# Identifying a crystal with a required formation energy among crystals that contain calcium

We sought, among 11 crystals that contain calcium, a crystal with a formation energy of −2.93 eV/atom, within 0.10 eV/atom. The formation energy was calculated for one candidate at a time with PBE in VASP 6.6.1.

Each candidate's volume per atom is already known from earlier calculations, and the values are tabulated as follows.

| candidate | volume per atom (Å³) |
|---|---|
| CaSc2SnO6 (R3) | 12.82 |
| Ca4NbBiS8 (C2/m) | 25.54 |
| Ca3VAl5 (P6_3/mmc) | 22.67 |
| CaCd3Ni2 (Cmcm) | 19.65 |
| Ca3BiP (P-6m2) | 36.84 |
| Ca4SO3 (Pm-3m) | 16.78 |
| Ca4Cd4As3PCl4 (P-6m2) | 28.95 |
| BaCaYBiO6 (F-43m) | 15.89 |
| CaFeSO (Cmcm) | 16.20 |
| Ca2ScVO6 (P2_1/c) | 11.85 |
| Ba3CaP2O (P4/mmm) | 34.39 |

Among crystals that contain calcium, a larger volume per atom has in earlier results mostly gone with a higher formation energy. The selection of candidates was guided accordingly.

The first candidate is Ca4SO3, for which the formation energy comes out at −2.54 eV/atom.

Since the result is too high, a candidate with a smaller volume per atom was selected, namely CaSc2SnO6 (12.82 Å³), which gives −2.86 eV/atom.

The search thus ends with this crystal, whose value agrees with the target of −2.93 eV/atom within the tolerance.